**Screening crystals that contain iron by their volume per atom**

We are looking for a crystal among 10 crystals that contain iron whose volume per atom is 10.74 Å³ to within 0.10 Å³. The volume per atom is calculated for one candidate after another, using PBEsol in VASP.

We do not need to calculate the mean atomic mass, because it is already known for all candidates, and the table lists it.

<table>
<tr><th>candidate</th><th>mean atomic mass (u)</th></tr>
<tr><td>GaFe2 (P6/mmm)</td><td>60.47</td></tr>
<tr><td>Fe3CoNi3 (Imm2)</td><td>57.51</td></tr>
<tr><td>FeCo2Pd4 (R-3m)</td><td>85.63</td></tr>
<tr><td>FeMo2 (P-3m1)</td><td>82.58</td></tr>
<tr><td>Fe6NiPtB8 (C2)</td><td>42.21</td></tr>
<tr><td>FeCo2Ni3 (C2/m)</td><td>58.30</td></tr>
<tr><td>V2FeCoNi6Pd6 (I-42m)</td><td>75.46</td></tr>
<tr><td>FeCo3 (C2/m)</td><td>58.16</td></tr>
<tr><td>Fe2Co3Pt3 (P4mm)</td><td>109.22</td></tr>
<tr><td>Fe2CoPd (P3m1)</td><td>69.26</td></tr>
</table>

To choose among the candidates, we relied on a trend seen in earlier results for crystals that contain iron: a higher mean atomic mass mostly goes with a larger volume per atom.

1. We begin the search with FeMo2 and obtain a volume per atom of 13.90 Å³.
2. The result is above the target. Following the rule of thumb, we turn to a lower mean atomic mass and try Fe6NiPtB8 (42.21 u), which gives 8.15 Å³.
3. A linear estimate from the last two results points to a mean atomic mass of roughly 60.39 u. Among the crystals not yet calculated, GaFe2 is nearest at 60.47 u, and we obtain 11.84 Å³.
4. Drawing a straight line through the last two results, we expect the target near a mean atomic mass of 55.03 u. The closest remaining candidate is Fe3CoNi3 (57.51 u), which yields 10.74 Å³.

With this result the crystal meets the requirement, and the search stops.